The search covers 12 crystals of space group P3m1, looking for a mean nearest-neighbour distance of 2.64 Å with a tolerance of 0.02 Å. Each candidate is calculated separately with r2SCAN in GPAW 26.7.0.

For all candidates, the mean atomic mass is available beforehand:

```
candidate  mean atomic mass (u)
HgPtS2                   114.95
SiSnPbC                   91.50
TaMo7N8                   60.29
ZnBeHgTe3                109.63
Ge11Pb5                  114.68
MgZnCd4S6                 60.97
ScInN2                    46.95
In4Sb2AsP                101.09
ZnCdHgSe3                102.55
TaGe2B                    84.25
Si7Sn                     39.41
ZnHg2Se3                 117.25
```

For crystals of space group P3m1, earlier results link a higher mean atomic mass with a larger mean nearest-neighbour distance in most cases, which indicates where to look next.

TaMo7N8 comes first and gives 2.15 Å. This is too low, so a crystal with a higher mean atomic mass is next: HgPtS2, with 114.95 u. It gives 2.65 Å. This crystal is the one sought, which ends the search after two runs.